This search sought the biaxial strain in the (001) plane giving YGa3 (Cu3Au type) a maximum zone-centre phonon frequency without LO shift of 208.97 cm⁻¹, within 1.00 cm⁻¹. All runs used PET-MAD-S 1.6 with UPET 0.3.1. Runs were possible only at -3, -2, -1 and 0 %.

At 0 %, the first run gave 195.25 cm⁻¹. Since the opening run sat at the edge of the available settings and came out too low, only one direction was left to search. -2 % followed and returned 208.81 cm⁻¹. This was within the tolerance, and the search for 208.97 cm⁻¹ ended after two runs.